The question was at which biaxial strain in the (0001) plane WMoSe4 (P-6m2) would have a band gap of 0.75 eV, to within 0.01 eV. Calculations with PBE+D3(BJ) in GPAW were used to answer it. Calculations could be done only for the settings 0, +1.5, +3 and +4.5 %, and no values between or beyond these were available.

The search began at 0 %, with a result of 0.77 eV. The value from the first run was too high, and that run had been made at one end of the range of settings. This left only settings on one side, and of these +3 % was run next, giving 0.59 eV. With the target between the results at 0 % and +3 %, the next setting was +1.5 %, between those two. The run gave 0.75 eV. This result was close enough to the target of 0.75 eV, and the search was stopped after three runs.